Which of these 14 lead-doped crystals has a maximum gap near the Fermi level of 2.942 eV, within 0.100 eV? The maximum gap near the Fermi level is calculated for one candidate at a time with HSE06 in the unnamed code.

Earlier calculations give the distance to the site's neighbours for each candidate:

| candidate | crystal structure | defect | mean distance to neighbours (Å) |
|---|---|---|---|
| SrAl4O7 | C2/c | Pb-doped, cell of 48 atoms | 2.1823 |
| NiO | R-3m | Pb-doped, cell of 28 atoms | 2.3627 |
| LiNb3O8 | Cmcm | Pb-doped, cell of 48 atoms | 2.2947 |
| CdSiP2 | I-42d | Pb-doped, cell of 40 atoms | 2.7978 |
| TaNO | C2/m | Pb-doped, cell of 48 atoms | 2.2622 |
| CaTiGeO5 | C2/c | Pb-doped, cell of 32 atoms | 2.0122 |
| Cu2ZnSnS4 | I-4 | Pb-doped, cell of 32 atoms | 2.7554 |
| ZnTe | wurtzite | Pb-doped, cell of 36 atoms | 3.0541 |
| Al2Ru | Fddd | Pb-doped, cell of 48 atoms | 2.7466 |
| SrTiO3 | I4/mcm | Pb-doped, cell of 40 atoms | 2.0926 |
| CuBC4N4 | P-43m | Pb-doped, cell of 40 atoms | 2.6064 |
| ZnSnAs2 | I-42d | Pb-doped, cell of 32 atoms | 2.6907 |
| Ga2Te5 | I4/m | Pb-doped, cell of 56 atoms | 2.9900 |
| GeO2 | P4_2/mnm | Pb-doped, cell of 24 atoms | 2.0784 |

Earlier results for lead-doped crystals show that those with a larger distance to the site's neighbours mostly have a smaller maximum gap near the Fermi level. We use this to choose the next candidate.

The search opens with Pb-doped Ga2Te5, whose maximum gap near the Fermi level is 0.646 eV. The result is too low. We move to Pb-doped LiNb3O8, whose distance to the site's neighbours is smaller at 2.2947 Å, and get 3.716 eV. By a linear estimate, the target needs a distance to the site's neighbours of about 2.4700 Å. Among the remaining crystals, Pb-doped NiO is closest at 2.3627 Å. Its result is 2.876 eV. That matches 2.942 eV within the tolerance, so this is our crystal.